Using PBE in VASP, we determined the share of Pb replaced by Sn required for the density of Pb2TeSe (P4/mmm) to equal 6.03 g/cm³ within 0.09 g/cm³. Runs are available at 0, 25, 50, 75 and 100 % and at no other settings.

We began at 50 %, which yielded 6.96 g/cm³.

The result lies above the target. To establish the trend, a second point was calculated at 25 %, giving 7.41 g/cm³.

The value departed further from the target, so the search was reversed and a calculation at 75 % gave 6.51 g/cm³.

The value moved towards the target without reaching it. A further calculation at 100 % returned 6.05 g/cm³.

With this value inside the tolerance, the search was concluded.